# A target volume per atom among crystals of space group Cm

Among 10 crystals of space group Cm, I looked for one with a volume per atom of 19.1 Å³, within 0.6 Å³. I calculated the volume per atom with PBE in VASP 6.6.1, one candidate at a time. The table below gives the known mean atomic mass of every candidate.

```
candidate    mean atomic mass (u)
AlGa3Au2P6                  67.99
Ta5VN3                     110.86
GaIn3As4                    89.23
MgSnO3                      38.20
AlIn2AsN2                   59.93
SnC                         65.36
Pb4AsTe2Br                 154.85
Sc3GaO6                     30.06
Ta3Si4Ge2C5                 61.46
CdSnO2                      65.78
```

Earlier results show that, among crystals of space group Cm, a higher mean atomic mass mostly goes with a larger volume per atom. This guided which candidate I tried next. For the first candidate, Pb4AsTe2Br, I obtained 33.8 Å³. Since the result was too high, the next candidate needed a lower mean atomic mass. I chose GaIn3As4, with 89.23 u, and got 28.1 Å³. The result was above the target, so the next run was MgSnO3, with its lower mean atomic mass of 38.20 u. It gave 12.2 Å³. From a linear estimate through the last two results, the target lies near a mean atomic mass of 60.35 u. The closest remaining candidate is AlIn2AsN2, at 59.93 u. It gave 17.5 Å³. A straight line through the last two results puts the target at a mean atomic mass of about 66.49 u. Of the candidates left, CdSnO2 comes nearest with 65.78 u, and it gave 19.2 Å³. With this result within the tolerance, the search is over after five runs, and this is the crystal I was after.